### Tuning the minimum direct gap of Mg2P2O7 (C2/m) through the biaxial strain in the (001) plane

The aim is to find the biaxial strain in the (001) plane at which the minimum direct gap of Mg2P2O7 (C2/m) reaches 5.80 eV within 0.01 eV. Each run uses PBEsol in GPAW. Only the settings -1.6, -0.8, 0, +0.8 and +1.6 % are available for calculation.

Run 1 is at 0 % and gives 5.70 eV. The value is too low. The direction is not yet known, so a further run is made at +1.6 %. It yields 5.60 eV.

From a straight line through the last two results, the target lies at about -1.60 %. The next run is at -1.6 % and gives 5.80 eV. This is within the tolerance. The search is complete.

All runs described above are collected in the following table in chronological order.

```
strain (%)  minimum direct gap (eV)
0                              5.70
1.6                            5.60
-1.6                           5.80
```